# Searching crystals of space group P3m1 for a wanted density

We have 17 crystals of space group P3m1. We want one with a density of 3.51 g/cm³, give or take 0.20 g/cm³. Each candidate is calculated separately with rev-vdW-DF2 in VASP. The mean atomic mass is available for all candidates. Here are the values:

| candidate | mean atomic mass (u) |
|---|---|
| PdTeSe | 104.3 |
| In3CuAg2Au9 | 159.8 |
| ZrWTeSe3 | 106.6 |
| WPbSeS3 | 94.4 |
| Sn5TeSe8S | 92.3 |
| Zn2GeS3 | 49.9 |
| ZnGe2SnO5 | 45.5 |
| NbWTeS3 | 83.4 |
| Ga2Tl2TeSe3 | 114.1 |
| NbMoSe2S2 | 68.5 |
| Ti2TeS3 | 53.3 |
| Si4GeC3 | 27.6 |
| ZrWSeS3 | 75.0 |
| InB5PN5 | 22.5 |
| TaInPI | 113.4 |
| TaReTeSe3 | 121.9 |
| GaInTe2 | 109.9 |

For crystals of space group P3m1, a higher mean atomic mass mostly goes with a higher density. That is what earlier results show. So it guides which candidate we pick.

1. We start with NbMoSe2S2. The result is 5.70 g/cm³.
2. That is too high. So we want a crystal whose mean atomic mass is lower. We take Si4GeC3, with a mean atomic mass of 27.6 u. It gives 3.42 g/cm³.

That result falls inside the tolerance. The search ends here with this crystal, after two runs.